# Choice of the biaxial strain in the (0001) plane for a wanted strain normal to the plane in CuS (P6_3mc)

The task is set for CuS (P6_3mc). At which biaxial strain in the (0001) plane does its strain normal to the plane come to -2.5 %, within 0.3 %? Calculations with PBEsol in the unnamed code are used to answer this. Only the settings -2.4, -1.2, +1.2 and +2.4 % are available for runs.

First, -1.2 % is tried. It gives 1.3 %.

The present value is too high. The side to search is set by a known relation: a crystal that is stretched in a plane usually gets thinner across it. Accordingly +2.4 % is used. It yields -2.6 %.

The tolerance is met, so no further runs are needed.